Calculations with PBEsol in ABINIT 10.8.3 were used to determine the biaxial strain in its plane for which AlI3 (single layer) reaches an ionisation energy of 6.28 eV, within 0.01 eV. Before the calculations, the structures were relaxed with a different method, r2SCAN. Calculations are available only at 0, +1, +2 and +3 %, so the answer is limited to these settings.

Starting at 0 %, we obtain 6.20 eV. With the first run at an extreme setting giving too low a value, there was only one way to go, and +1 % was run next, giving 6.28 eV. The target, 6.28 eV, is thus reached within the tolerance after two runs, and the search ends.